# Finding the pressure at which V2TeI2O (P4mm) reaches a set mean nearest-neighbour distance

Using rev-vdW-DF2 in VASP, runs at several settings of pressure are made until the mean nearest-neighbour distance of V2TeI2O (P4mm) lies within 0.004 Å of 2.490 Å. The setting must be one of 0, 2, 4 and 8 GPa, as no other runs are possible.

The first run, at 0 GPa, gives 2.518 Å. Known from physics: pressure usually brings the atoms closer together. With the current value too high, the search moves to 4 GPa and obtains 2.474 Å.

By a linear estimate from the last two runs, the target lies near 2.5 GPa. The closest setting available, 2 GPa, gives 2.492 Å. This is within the tolerance, so the search ends here.